## Finding the pressure that gives MoSiC2 (P-4m2) a chosen lattice parameter c

Using SevenNet 0.13.0 with SevenNet-0, we search for the pressure at which MoSiC2 (P-4m2) reaches a lattice parameter c of 4.6904 Å, within 0.0040 Å. Calculations are available only at the following settings: 0, 2.5, 5 and 7.5 GPa.

Our starting point is 0 GPa, which gives 4.7407 Å.

The value so far is too high. Since pressure usually shortens the lattice parameters, the next setting should lie on the side this indicates, so we try 2.5 GPa. It gives 4.7152 Å.

A linear estimate from the last two runs puts the target at about 4.9 GPa. The nearest setting we can use is 5 GPa, and it gives 4.6901 Å.

This lies close enough to the target, and we stop here.

The runs described above are set out in the next table, in the same order in which they were carried out.

| pressure (GPa) | c (Å) |
|---|---|
| 0 | 4.7407 |
| 2.5 | 4.7152 |
| 5 | 4.6901 |